Among 11 crystals that contain nitrogen, one with a mean nearest-neighbour distance of 1.769 Å is sought. The tolerance is 0.020 Å. Calculations use vdW-DF in SIESTA and cover one candidate per run. The following table gives each candidate with its mean atomic mass, known beforehand.

```
candidate  structure  mean atomic mass (u)
Zr2CN4         P-3m1                  35.8
Ti2VN3        I4/mmm                  31.4
Nb4CN3          Cmmm                  53.2
YScIn2N4        Fmmm                  52.4
Sc4In3N7        R-3m                  44.5
Al2PN           P3m1                  24.7
HfTiN2        P4/mmm                  63.6
Si3N4          I-43d                  20.0
AlB3N4         P-43m                  14.4
ZrHfN2        P4/mmm                  74.4
NbVN2           Pmm2                  43.0
```

Earlier results cover crystals that contain nitrogen. Within this group, the mean nearest-neighbour distance is mostly larger when the mean atomic mass is higher. This trend guides the next choice. Run 1: Al2PN. Result: 2.060 Å. The value lies above the target. So the next candidate should have a lower mean atomic mass. AlB3N4 is chosen, at 14.4 u. Its result is 1.659 Å. By a straight line through the last two points, the target needs a mean atomic mass of about 17.2 u. Of the remaining crystals, Si3N4 is closest with 20.0 u. It yields 1.770 Å. This crystal is the one sought. The search ends after three runs.